### Search over biaxial strain in the (0001) plane for a wanted density of SnSeS (P3m1)

What biaxial strain in the (0001) plane brings the density of SnSeS (P3m1) to 5.319 g/cm³, within 0.005 g/cm³? This was settled by calculations with PBE+D3(BJ), using VASP 6.6.1. Calculations are restricted to the settings -1, -0.5, 0, +0.5 and +1 %, and no others can be run.

At 0 %, the first run gave 5.290 g/cm³. Because the result so far was too low and stretching a crystal usually lowers its density, −1 % was chosen next. It gave 5.348 g/cm³. By a linear estimate through the last two runs, about −0.50 % would be needed. At −0.5 %, the nearest setting available, 5.318 g/cm³ was obtained. This lies within the tolerance, and the search was stopped after three runs.